Goal: among 10 crystals of four elements, one with a band gap of 1.574 eV, within 0.100 eV. I run PW91 in GPAW 26.7.0 on the candidates one after the other.

From earlier calculations I already have the mean nearest-neighbour distance of each candidate:

```
candidate   structure  mean nearest-neighbour distance (Å)
AlGaCu2O4       P-3m1                                 1.91
Rb4PdPtF12       R-3m                                 2.21
GaIn3BiAs3       Amm2                                 2.67
AgPdSnSb         P3m1                                 2.78
NiPdPtRu         Pmmm                                 2.70
ZnHg2SeS2        P3m1                                 2.52
TaSiGeC           R3m                                 2.07
KNaTa2O6           R3                                 2.06
HfTiPb2O6        Amm2                                 2.03
ZnHgSiSe4         I-4                                 2.39
```

Among crystals of four elements, a larger mean nearest-neighbour distance has mostly gone with a smaller band gap in earlier results, so I let that guide the choice.

The first candidate is AgPdSnSb, and its band gap comes out as 0.000 eV.

To bring the value up I chose ZnHgSiSe4, whose mean nearest-neighbour distance of 2.39 Å is smaller. Its result is 1.189 eV.

The last two results point, along a straight line, to a mean nearest-neighbour distance near 2.26 Å. I ran Rb4PdPtF12, whose mean nearest-neighbour distance is 2.21 Å, and got 1.608 eV.

Good enough: this crystal meets the target, and it took three runs.